To find the biaxial strain in the (100) plane at which Ti2NbVO8 (Pmmm) attains a density of 4.66 g/cm³, within 0.01 g/cm³, we performed a series of SevenNet-0 calculations with SevenNet 0.13.0. Since runs are possible only at -2, -1, 0, +1 and +2 %, the answer is restricted to these values.

An initial calculation at 0 % yields 4.57 g/cm³.

It is known that stretching a crystal usually lowers its density. As the current result was too low, this pointed to −1 % as the next setting, and the run there gave 4.62 g/cm³.

From a linear estimate through the previous two runs, the target should lie at about −1.8 %. The closest setting that can be used is −2 %, and it gives 4.66 g/cm³.

The result is thus within the tolerance, and the search concluded after three runs in total.